Matching a maximum zone-centre phonon frequency without LO shift within crystals of space group Pm-3m

Target: a maximum zone-centre phonon frequency without LO shift of 1406.64 cm⁻¹ ± 50.00 cm⁻¹, among 9 crystals of space group Pm-3m. Each maximum zone-centre phonon frequency without LO shift is calculated individually with CHGNet 0.3.0 in the chgnet package. Previous calculations provide the volume per atom of every candidate, as listed below.

| candidate | volume per atom (Å³) |
|---|---|
| CaB6 | 10.1 |
| Sn4Se3S | 27.1 |
| SrB6 | 10.6 |
| CsK3Cl4 | 35.4 |
| LaB6 | 10.3 |
| Zn4Se3S | 18.5 |
| BaB6 | 11.1 |
| Pb4Se3S | 29.3 |
| YB6 | 9.9 |

Previous results for crystals of space group Pm-3m show volume per atom and maximum zone-centre phonon frequency without LO shift moving in opposite directions in most cases, with a larger volume per atom usually paired with a lower maximum zone-centre phonon frequency without LO shift. This guides the selection.

For Sn4Se3S, the first candidate, the calculated maximum zone-centre phonon frequency without LO shift is 61.54 cm⁻¹. Since the value is too low, we choose YB6, whose volume per atom is smaller at 9.9 Å³. The result is 1428.92 cm⁻¹. This crystal meets the target of 1406.64 cm⁻¹ within tolerance, so the search stops.